**Selecting from crystals of space group R-3m by volume per atom**

We look for a crystal with a volume per atom of 22.0 Å³ within 0.6 Å³ among 8 crystals of space group R-3m. Each candidate gets its own r2SCAN calculation in GPAW 26.7.0.

The candidates and their known mean atomic masses:

| candidate | mean atomic mass (u) |
|---|---|
| Y | 88.9 |
| Ga | 69.7 |
| MgTe2 | 93.2 |
| Sn2SeS | 87.1 |
| NaTaP2 | 66.5 |
| HfTiGe2 | 92.9 |
| ScAgF4 | 38.1 |
| GeSnTe2 | 111.6 |

We let earlier results guide the choice: for crystals of space group R-3m, the volume per atom is mostly larger where the mean atomic mass is higher. The first candidate is Y, and its volume per atom comes out as 33.2 Å³. We need a lower mean atomic mass and take NaTaP2, with 66.5 u. It returns 19.3 Å³. Fitting a straight line to the last two results places the target at a mean atomic mass of about 70.9 u. Ga, at 69.7 u, is the closest of those left, and its result is 21.9 Å³. With this the target 22.0 Å³ is reached, and this crystal is our answer. The search uses three runs.